The task is to find the pressure at which Ba2LaRuO6 (P-1) has a lattice parameter c of 5.8405 Å, allowing a deviation of 0.0100 Å. To do so, we perform calculations with HSE06 in VASP. In the present case, a calculation can be run at 0, 4, 8 and 16 GPa only.

To begin with, we try 8 GPa, and the result is 5.9346 Å. The current value is too high. From physics we expect the following: pressure usually shortens the lattice parameters. Following this, we continue with 16 GPa and obtain 5.8450 Å. With this result the target is met within the tolerance. In total the search required two runs.